Target: a change in volume per atom of 0.54 %, within 0.09 %. Candidates: 10 point defects in crystals that contain antimony. Method: PBEsol in VASP, one calculation at a time. Earlier calculations give the distance to the site's neighbours of each candidate:

```
candidate     crystal structure                                               defect  mean distance to neighbours (Å)
Al2In5Sb2As5                R3m                                             16.7% Si                           2.5688
AlSb                     Cmc2_1  12.5% Te, +0.5% biaxial strain in the (11-20) plane                           2.7660
SrAg4Sb2                   R-3m                           Bi-doped, cell of 28 atoms                           3.1026
Al2In4SbAs5                  Cm                           Sn-doped, cell of 24 atoms                           2.7083
Zr3Ni3Sb4                 I-43d                                             6.25% Sn                           2.5387
Al2GaSb3                  I-4m2                           Si-doped, cell of 30 atoms                           2.4477
GaInSbAs                   Pmm2      25% Zn, −2.4% biaxial strain in the (100) plane                           2.5149
InSb                      I-4m2    12.5% Sn, −0.8% biaxial strain in the (001) plane                           3.0507
Al4SbP3                      Cm                           Ga-doped, cell of 32 atoms                           2.4256
AlGa3In2Sb6                Pmm2                           Ge-doped, cell of 24 atoms                           2.5085
```

For point defects in crystals that contain antimony, a larger distance to the site's neighbours mostly goes with a larger change in volume per atom. We use this to pick the next candidate. The search begins with GaInSbAs with 25% Zn, whose change in volume per atom is -0.63 %. The last result is too low. So a crystal with a larger distance to the site's neighbours is next: AlSb with 12.5% Te, with 2.7660 Å. It gives 0.57 %. This crystal matches the target 0.54 %. The search stops after two runs.